### Screening of films that contain sulfur for a target ionisation energy

Calculations with HSE06@PBE in GPAW 26.7.0 are made, candidate by candidate, to find which of 12 films that contain sulfur reaches an ionisation energy of 6.72 eV within 0.08 eV. Before these calculations, the structures were relaxed with PBEsol. Listed below is the band gap of every candidate, as known from earlier calculations.

```
candidate        crystal structure                    film  band gap (eV)
NaYSO(11-20)                  P3m1                   8.5 Å           3.93
PbS(110)                 rock salt                  16.7 Å           1.36
Cd3Te2S(10-10)                   –  12 Å, S at the surface           1.78
Ta3P3S2O13(100)                  –  10 Å, S at the surface           2.82
Ga2S3(010)                      Cc                  12.8 Å           2.76
CdHgS2(100)                 Pmn2_1                   8.3 Å           2.24
CdSbS2Br(010)                 C2/m                   7.8 Å           2.66
Zn2SeS(11-20)                 P3m1                   3.9 Å           4.02
Pb3TeSeS(11-20)               P3m1                  10.9 Å           1.01
Cd2HgSe2S(100)                Imm2                   4.3 Å           2.39
GaInS3(11-20)                  R3c                   9.5 Å           1.92
Pb2TeS(010)                   C2/m                   4.4 Å           2.07
```

Earlier results for films that contain sulfur show that those with a larger band gap mostly have a higher ionisation energy. For films that contain sulfur, this is used to guide the choice.

Calculation of the first candidate, Pb2TeS(010), yields 5.14 eV. As the last value lies below the target, NaYSO(11-20), with a larger band gap of 3.93 eV, follows. It yields 5.71 eV. A larger band gap is sought because the last value is too low. The candidate Zn2SeS(11-20) (4.02 eV) is taken and gives 6.91 eV. From the results so far and the rule guiding the search, a band gap between 3.93 eV and 4.02 eV is indicated for the wanted crystal. No untried candidate falls in this range, and the search is ended after three runs. The closest result was obtained for Zn2SeS(11-20), with 6.91 eV.